Target density of states near the Fermi level of Nb2Si3C5 (R3m): search over the strain along [0001] under uniaxial stress

At which strain along [0001] under uniaxial stress does Nb2Si3C5 (R3m) reach a density of states near the Fermi level of 0.395 states/eV per atom, within 0.004 states/eV per atom? This is answered with revTPSS calculations in VASP. All crystal structures had previously been relaxed using PBEsol. Only the settings -2, -1, 0, +1 and +2 % are available for calculation.

Run 1 is at 0 % and gives 0.356 states/eV per atom. The result is below the target. A second run at −1 % is needed to find the direction. It gives 0.335 states/eV per atom. The last two runs, joined by a straight line, point to about +1.9 %. The closest available setting, +2 %, gives 0.395 states/eV per atom. The deviation from 0.395 states/eV per atom is within the tolerance. In total, the search took three runs.